At what pressure does the volume per atom of BaZrAl2O6 (P2_1/m) come to 13.38 Å³, within 0.04 Å³? The runs below, done with PET-MAD-S 1.6 in UPET, answer this. Keep in mind that we can run it at 0, 1.5, 3 and 6 GPa, and at no other setting.

The first setting tried was 0 GPa, and it gave 13.90 Å³. Up to now the value is too high. It is known that pressure lowers the volume per atom. Following that, the search moves on to 3 GPa, where the result is 13.39 Å³. This result is close enough to 13.38 Å³, so no further runs are needed. The search took two runs in total.